## The biaxial strain in the (10-10) plane that gives ZnSiN2 (R3m) a chosen strain normal to the plane

For ZnSiN2 (R3m), the strain normal to the plane depends on biaxial strain in the (10-10) plane. The aim is a value of −0.903 %, within 0.200 %. The calculations are done with PET-OMAD-S in UPET 0.3.1. The settings at which a calculation may be performed are restricted to -3, -1.5, +1.5 and +3 %.

The first result is −2.077 %. It comes from the run at +3 %.

So far the result was too low. It is known that a crystal that is stretched in a plane usually gets thinner across it. That pointed to −1.5 % as the next setting. The run gave 1.226 %.

A linear estimate from the last two runs points to about +1.4 %. The run at +1.5 % is the nearest possible. Its value is −1.033 %.

The target is met within the tolerance. That ends the search after three runs.